This search looks for a Debye temperature of 528.67 K, within 10.00 K, among 15 crystals that contain platinum. Each candidate is calculated in turn, using MACE-MPA-0 in MACE. The table lists the mean atomic mass of each candidate. These values are already known.

| candidate | mean atomic mass (u) |
|---|---|
| NiPd3Pt4Si8 (Pm) | 86 |
| Pt3Sn (Cu3Au type) | 176 |
| Co2PtRh (R-3m) | 104 |
| SrPd3Pt2 (Cmmm) | 133 |
| NiPtRu2 (P2/m) | 114 |
| Co3PtSi3Ge (Pm) | 66 |
| Al6PtRu5 (C2/m) | 72 |
| CsPt2S3 (R-3m) | 103 |
| AuPtSn6Bi2 (C2) | 152 |
| Ni2PdPt (Cmmm) | 105 |
| Pd2PtRuGe4 (Pm) | 100 |
| FeNiPdPt (P4/mmm) | 104 |
| Cu4Pt (R-3m) | 90 |
| CoNi2Pt (C2/m) | 93 |
| PdPt5Si5Ge (Pmm2) | 108 |

The choice follows a trend seen in earlier results for crystals that contain platinum. When the mean atomic mass is higher, the Debye temperature is mostly lower.

1. Candidate 1 is CsPt2S3, with a result of 175.25 K.
2. This falls short. The next candidate, Al6PtRu5, has a lower mean atomic mass of 72 u. Its result is 526.76 K.

This is the crystal the search looked for.